**Finding the biaxial strain in the (001) plane at which InAlSb2 (P-4m2) reaches a wanted mean nearest-neighbour distance**

We look for the biaxial strain in the (001) plane at which InAlSb2 (P-4m2) has a mean nearest-neighbour distance of 2.7176 Å (to within 0.0010 Å), using TPSS in VASP. Runs can be performed at -2.25, -1.5, -0.75 and 0 %, but not at any intermediate setting.

A first run at 0 % gives 2.7380 Å. The result so far is too high. Since stretching a crystal usually moves its atoms apart, we move to -0.75 %, which gives 2.7309 Å. By a linear estimate the target lies near -2.15 %. The nearest setting we can use is -2.25 %, which gives 2.7170 Å. This is within the tolerance, so the search ends here after three runs.